Among 13 crystals that contain beryllium, we search for one whose effective electron mass is 0.26 mₑ within 0.01 mₑ. The candidates are calculated one by one with PBE, using VASP 6.6.1. Earlier calculations provide the band gap of every candidate, as summarized in the following table.

| candidate | structure | band gap (eV) |
|---|---|---|
| Be3HgTe2S2 | R3m | 0.85 |
| MgBe3O4 | I-42m | 5.69 |
| LiBeAs | P6_3/mmc | 1.33 |
| BeAl2P2S | P-6m2 | 0.46 |
| Be2InN2Cl | P-6m2 | 0.84 |
| BeCd2Te2Se | P3m1 | 0.52 |
| RbBe2BO3F2 | R32 | 5.94 |
| Be2Cd2Te3Se | R3m | 0.84 |
| Be3Cd3Se5S | P3m1 | 0.94 |
| BeCdTeSe | Pmm2 | 0.95 |
| MgBe3O4 | Amm2 | 5.26 |
| Be2TeS | P-4m2 | 1.65 |
| ZnBe3Se4 | P-43m | 2.75 |

For crystals that contain beryllium, earlier calculations show that the effective electron mass is mostly larger where the band gap is larger. We made use of this trend when choosing candidates. The first candidate is Be3Cd3Se5S, and its effective electron mass comes out as 0.15 mₑ. Since the value is too low, the next choice is ZnBe3Se4, with a larger band gap of 2.75 eV. Its result is 0.44 mₑ. The next candidate is chosen with a straight line through the last two results, which meets the target at a band gap of about 1.63 eV. This is closest to Be2TeS (1.65 eV), which gives 0.35 mₑ. To bring the value down, we take BeCdTeSe, which has a smaller band gap (0.95 eV). This gives 0.14 mₑ. A linear estimate from the last two results gives a band gap of about 1.35 eV. The closest remaining candidate is LiBeAs, at 1.33 eV. It gives 0.26 mₑ. Since this crystal meets the target, we stop here.